Finding the shear strain between [110] and [001] that gives GaAs (zinc blende) the wanted maximum zone-centre phonon frequency without LO shift

For GaAs (zinc blende) we search for the shear strain between [110] and [001] that gives a maximum zone-centre phonon frequency without LO shift of 257 cm⁻¹ within 1 cm⁻¹. Each run is an optB88-vdW calculation in SIESTA 5.4.2. Only 0, +2.25, +4.5 and +6.75 % are available as settings for a run.

We start at 0 % and get 252 cm⁻¹. Because the first run already used an extreme setting and its value was too low, the search can only move in one direction. We tried +4.5 % next, which gives 262 cm⁻¹. A straight line through the last two runs reaches the target at about +2.2 %. The nearest setting we can use is +2.25 %, and it gives 257 cm⁻¹. The result lies within the tolerance, and we stop the search at this point.